The task is to find the share of Zn replaced by Cd at which the density of ZnTe (zinc blende) reaches 5.761 g/cm³, within 0.010 g/cm³. PBEsol+D3(BJ) calculations in SIESTA 5.4.2 provide the answer. The available runs cover 0, 25, 50, 75 and 100 % and no settings in between.

At 50 %, the first run yields 5.907 g/cm³.

Too high. Since one point does not fix the direction, a second run at 100 % follows and yields 6.003 g/cm³.

That moves away from the target, so we switch to 25 % on the other side and get 5.844 g/cm³.

The direction is right and the step too small. A run further on, at 0 %, yields 5.763 g/cm³.

That meets the target of 5.761 g/cm³ within the tolerance, and the search stops.

The following table collects all runs from this study in the order they were carried out.

| share replaced (%) | density (g/cm³) |
|---|---|
| 50 | 5.907 |
| 100 | 6.003 |
| 25 | 5.844 |
| 0 | 5.763 |